## In-plane stress of NbGa3 (I4/mmm) as a function of biaxial strain in the (001) plane

At what biaxial strain in the (001) plane does the in-plane stress of NbGa3 (I4/mmm) reach −4.694 GPa, within 0.500 GPa? Calculations with PET-OMat-S in UPET 0.3.1 are used to answer this. The available settings are limited to -1.5, -0.75, +0.75 and +1.5 %.

At +1.5 %, the first run yields 4.490 GPa. It is known that more stretching needs more tensile stress. With the value so far too high, the search moves to −0.75 %, which yields −2.307 GPa. A straight line through the two latest runs meets the target at roughly −1.54 %. The next run is therefore at −1.5 %, the nearest available setting, giving −4.704 GPa. With this result inside the tolerance, the search is complete after three runs.